**BaTiSe3 (P3m1): control of the mean nearest-neighbour distance by variation of the shear strain between [0001] and [11-20]**

The aim is to identify the shear strain between [0001] and [11-20] for which the mean nearest-neighbour distance of BaTiSe3 (P3m1) equals 2.7301 Å to within 0.0009 Å. This is addressed by calculations with UPET 0.3.1 at the PET-OMat-S level. Runs are possible at 0, +1.5, +3 and +4.5 % only, and no other settings were considered.

The first calculation, at +3 %, gives 2.7236 Å. This value is too low. Since a single run does not show in which direction the setting must be changed, a second calculation is performed at +1.5 %, which gives 2.7296 Å. The target value, 2.7301 Å, is thus reached within the tolerance, and the search was stopped.